For MnNi (CsCl type), the share of Ni replaced by Pt giving a maximum atomic spin moment of 3.426 μB within 0.004 μB is located with PBEsol calculations in VASP 6.6.1. Results can be obtained at 0, 6.25, 12.5 and 25 % and at no intermediate or additional settings.

A first run is made at 6.25 %, giving 3.451 μB. This is too high, and the direction is not yet known, so a second run is made at 25 %. It gives 3.514 μB. The direction was wrong. A run on the other side, at 0 %, gives 3.428 μB. With this, 3.426 μB is matched within the tolerance after three runs, and the search is closed.